## Tuning the transverse strain of LiZnN (half-Heusler) through the strain along [111] under uniaxial stress

We ask at which strain along [111] under uniaxial stress the transverse strain of LiZnN (half-Heusler) reaches 0.11 % within 0.03 %, and answer this with PET-OMat-S+D3(BJ) calculations in UPET 0.3.1. We compute this quantity only at -1, -0.5, +0.5 and +1 %.

A first calculation at -1 % gives 0.25 %.

So far the value is too high. The known trend that a crystal that is stretched in one direction usually shrinks across it points toward -0.5 %, and the run there produces 0.12 %.

With this value inside the tolerance around the target of 0.11 %, the search concludes.